Exercise: find the biaxial strain in the (0001) plane for which the volume per atom of BiSe (P-3m1) equals 28.73 Å³ to within 0.03 Å³. We use PBE+D3(BJ), as implemented in VASP. The calculations are limited to the settings -2.4, -1.6, -0.8 and 0 %.

Step 1: run at 0 %. The value is 29.08 Å³. Physics helps here: stretching a crystal usually gives it more volume. The current value is too high. So we move to -0.8 %. Its result is 28.89 Å³. A linear estimate from the last two runs gives about -1.47 %. The nearest setting we can use is -1.6 %. There the value is 28.74 Å³. The tolerance is met. The search took three runs.